The question is which share of In replaced by Al brings the lattice parameter a of SrZrIn6 (P4/mmm) to 4.6477 Å, within 0.0030 Å. Calculations with MACE-MPA-0 in MACE 0.3.16 answer it. Runs are possible only at 0, 4.17, 8.33 and 16.67 %.

Run one is at 16.67 %. It gives 4.5958 Å.

The first setting lay at the edge of the range. The resulting value was too low. The search could only continue in one direction. It continued with 4.17 %. The value there is 4.6350 Å.

The linear estimate from the last two runs is about 0.1 %. The closest setting on offer is 0 %. The result is 4.6458 Å.

This is close enough to 4.6477 Å. The search is complete.